Among 10 crystals that contain gallium, one is sought whose formation energy lies within 0.0400 eV/atom of −0.1810 eV/atom. Each candidate is calculated in turn with LDA in CP2K 2026.2.

The mean atomic mass of each candidate is already known and is listed below.

| candidate | mean atomic mass (u) |
|---|---|
| Al3GaS6 (Cm) | 34.30 |
| GaSb11 (Cm) | 117.42 |
| Ga2InSbN4 (P-42m) | 54.01 |
| Ga3BSb2N2 (Pm) | 61.44 |
| GaAlAs2 (Pm) | 61.64 |
| AlGa3As2P2 (Fmm2) | 55.99 |
| GaAgTe2 (P-42_1m) | 108.20 |
| Sc6GaInN8 (C2/m) | 35.40 |
| Al2GaIn2P5 (Cm) | 50.82 |
| Ga2SbAs (R3m) | 84.03 |

Earlier results for crystals that contain gallium show that those with a higher mean atomic mass mostly have a higher formation energy. This guides the choice of candidates.

GaSb11 is calculated first, giving a formation energy of 0.0338 eV/atom.

Since the value lies above the target, GaAgTe2 is chosen for its lower mean atomic mass of 108.20 u. Its result is −0.0330 eV/atom.

On a linear estimate the target corresponds to a mean atomic mass of about 87.77 u. Among those left, Ga2SbAs lies closest with 84.03 u. Its result is −0.2071 eV/atom.

The result matches the target of −0.1810 eV/atom, so this crystal is the one looked for, found after three runs.